**Locating the biaxial strain in the (11-20) plane at which HfNb2CN2 (P3m1) attains a given strain normal to the plane**

The aim here is to find the biaxial strain in the (11-20) plane for which HfNb2CN2 (P3m1) has a strain normal to the plane of -0.912 %, within 0.200 %, using r2SCAN calculations in VASP 6.6.1. Runs are limited to -2, -1, +1 and +2 %, and no intermediate settings are available.

The initial calculation at -2 % yields 1.577 %. Physically, a crystal that is stretched in a plane usually gets thinner across it. As the value so far is too high, the next run was made with +1 %, which yields -0.773 %. The result is within the tolerance of the target value, so no further runs are needed.